The question is at what biaxial strain in the (100) plane the minimum direct gap of SnO2 (rutile) reaches 2.74 eV, to within 0.01 eV. It is answered by calculations with HSE06 in the unnamed code. For reference, the available settings are -0.75, 0, +0.75 and +1.5 %, and no others.

At 0 % the calculation returns 2.93 eV.

That is too high, and one run does not show which way to go, so a second run is made at +0.75 %. It gives 2.84 eV.

On a straight line through the last two results, the target would lie at about +1.58 %. The nearest setting to hand is +1.5 %. It gives 2.74 eV.

Inside the tolerance, so no further runs are needed. Three runs in all.